Choosing a crystal with a set minimum direct gap from a group of crystals of four elements

The question was which of 12 crystals of four elements would reach a minimum direct gap of 1.26 eV, to within 0.10 eV. To answer it, the minimum direct gap was calculated for one candidate after another with r2SCAN, using the unnamed plane-wave code. From earlier calculations, the formation energy of every candidate was already known. These values are listed below.

<table>
<tr><th>candidate</th><th>structure</th><th>formation energy (eV/atom)</th></tr>
<tr><td>Ba2InPO6</td><td>P4/mmm</td><td>−2.30</td></tr>
<tr><td>Ca2MgTeO6</td><td>Fm-3m</td><td>−2.46</td></tr>
<tr><td>Al5Ga3As4P4</td><td>Cm</td><td>−0.36</td></tr>
<tr><td>ZnInTlO4</td><td>R3m</td><td>−1.34</td></tr>
<tr><td>Zn3Cd2Te3Se2</td><td>Cm</td><td>−0.64</td></tr>
<tr><td>Zn4SiSnO8</td><td>I-4</td><td>−1.88</td></tr>
<tr><td>LaSc3InN5</td><td>Imm2</td><td>−1.48</td></tr>
<tr><td>Al3SbAsP</td><td>P3m1</td><td>−0.49</td></tr>
<tr><td>Sr2HfTiO6</td><td>Pmm2</td><td>−3.52</td></tr>
<tr><td>SrTi2PbO6</td><td>Pmm2</td><td>−3.00</td></tr>
<tr><td>CaAlNO</td><td>Pmc2_1</td><td>−2.22</td></tr>
<tr><td>NaSr2Ta3O10</td><td>P4/mmm</td><td>−3.11</td></tr>
</table>

Earlier results for crystals of four elements showed that those with a higher formation energy mostly had a smaller minimum direct gap, and this was used to guide the choice of candidates. I started with Zn4SiSnO8, which gave 2.41 eV. Since the result was above the target, I moved to a higher formation energy and took Zn3Cd2Te3Se2 (−0.64 eV/atom). This gave 1.20 eV. This matched the target of 1.26 eV, and the search was stopped.